The task here is to find the biaxial strain in the (001) plane that brings the volume per atom of ZnSiO3 (Cm) to 10.356 Å³, with a tolerance of 0.030 Å³. The answer comes from calculations with rigid-ion Morse using LAMMPS 22 Jul 2025. Calculations are available only at the following settings: -2, -1, 0, +1 and +2 %.

The search begins at 0 %, where the result is 10.036 Å³. The value so far is too low. Since stretching a crystal usually gives it more volume, the next setting should lie on the side this indicates, so we try +2 %. It gives 10.345 Å³. The search therefore ends after two runs, since the result is within the tolerance.